## Tuning the volume per atom of V2O5 (P2_1/m) by strain along [100] under uniaxial stress

My aim in this section is to find the strain along [100] under uniaxial stress at which V2O5 (P2_1/m) attains a volume per atom of 10.81 Å³, to within 0.01 Å³. The calculations were done with LDA, using VASP 6.6.1. The available data are limited to the settings -1.2, 0, +1.2 and +2.4 %.

At +1.2 %, the starting point, the result is 10.89 Å³.
The search has so far produced a value that is too high. As stretching a crystal usually gives it more volume, the setting to try next is 0 %. Its result is 10.81 Å³.
That is close enough to 10.81 Å³, and the search is complete.